## Searching crystals that contain sodium for a wanted band gap

The question was which of 14 crystals that contain sodium had a band gap of 2.25 eV, within 0.10 eV. We calculated the band gap one candidate at a time, with PBEsol in Quantum ESPRESSO. The table shows the formation energy of the candidates, as found in earlier calculations.

| candidate | structure | formation energy (eV/atom) |
|---|---|---|
| Na8Se3S | Pm-3m | -1.043 |
| Na2S | Pnma | -1.043 |
| NaBiS2 | R-3m | -0.783 |
| NaYCdN2 | P-4m2 | -0.346 |
| NaLiCl2 | P4/mmm | -1.828 |
| NaAuH2S2 | Pm | -0.332 |
| Na2Mg2SbAs | Pmma | -0.563 |
| NaZnAs | P4/nmm | -0.395 |
| Na3SbS3 | R3c | -0.879 |
| NaLaS2 | I4_1/amd | -1.871 |
| Na2IrO3 | C2/m | -1.235 |
| Rb2Na | P-3m1 | 0.021 |
| NaLaTi2Se6 | P4/mmm | -1.156 |
| Na2GeO3 | Cmc2_1 | -1.827 |

Among crystals that contain sodium, a higher formation energy had mostly gone with a smaller band gap in earlier results. We used this to choose. We started with NaAuH2S2. It gave 1.04 eV. This was too low. We picked NaBiS2, with a lower formation energy of -0.783 eV/atom. The result was 1.39 eV. The value fell short, so we moved to a lower formation energy. NaLaTi2Se6, at -1.156 eV/atom, gave 0.00 eV. Against the rule of thumb, NaLaTi2Se6 took us further from the target. Clearly formation energy was not the only factor. The search continued. To bring the value up, the next crystal needed a lower formation energy. I took NaLaS2, with -1.871 eV/atom, and the result was 2.29 eV. The crystal matched the target. We stopped here.